### Crystals that contain aluminium: locating a crystal with a chosen mean nearest-neighbour distance

Target: a mean nearest-neighbour distance of 2.80 Å, within 0.03 Å. Candidates: 10 crystals that contain aluminium. Method: r2SCAN in VASP, one candidate per run.

We already know the mean atomic mass of all candidates. The table shows it.

```
candidate,structure,mean atomic mass (u)
AlGa2In2P5,Imm2,55.09
AlIn3SbP3,Amm2,73.27
Al2Ni,antifluorite,37.55
AlGa3P4,Cm,45.01
SrAl2,cubic Laves,47.19
KZr2AlO6,Amm2,34.45
Mg2AlAgS4,I-4,38.96
Al2Ru,P4/mmm,51.68
Eu2AlHg,Heusler,132.87
AlIn4Sb5,I-4m2,109.51
```

Among crystals that contain aluminium, those with a higher mean atomic mass mostly have a larger mean nearest-neighbour distance, according to earlier results. The search uses this trend.

The first candidate is AlGa3P4. Its mean nearest-neighbour distance comes out at 2.36 Å. Since the value is too low, we try AlIn3SbP3. Its mean atomic mass of 73.27 u is higher. The result is 2.50 Å. Since this is too low, a crystal with a higher mean atomic mass is taken next: AlIn4Sb5, with a mean atomic mass of 109.51 u, which gives 2.79 Å. This crystal matches the target of 2.80 Å. No further candidates are needed.